Among 14 crystals of space group R-3m that contain oxygen, we look for one with a density of 3.30 g/cm³, to within 0.10 g/cm³. Each candidate is calculated in turn, with MACE-MPA-0 in MACE. Here are the candidates with their known mean atomic mass:

| candidate | mean atomic mass (u) |
|---|---|
| Co2Ni3O5 | 37.39 |
| Mg8ZnCdO10 | 26.61 |
| CsBiO2 | 93.47 |
| RbBiO2 | 81.61 |
| Li2Pd3SO8 | 35.23 |
| Zr2CO | 52.61 |
| Ga2CO | 41.86 |
| YSb5O12 | 49.43 |
| AlInCu2O4 | 41.61 |
| Ca2MgP2O8 | 22.65 |
| BaSrO2 | 64.24 |
| CuCrO2 | 36.88 |
| YCuO2 | 46.11 |
| KBiO2 | 70.02 |

For crystals of space group R-3m that contain oxygen, earlier results suggest a simple rule: a higher mean atomic mass mostly means a higher density. We follow it here.

The first candidate is CsBiO2, and its density comes out as 7.52 g/cm³.

The value is too high. Going to a lower mean atomic mass, the next candidate is Mg8ZnCdO10 at 26.61 u, giving 4.38 g/cm³.

That is too high, so next we take a crystal with a lower mean atomic mass: Ca2MgP2O8, whose mean atomic mass is 22.65 u. It gives 3.31 g/cm³.

This crystal meets the target, and we stop after three runs.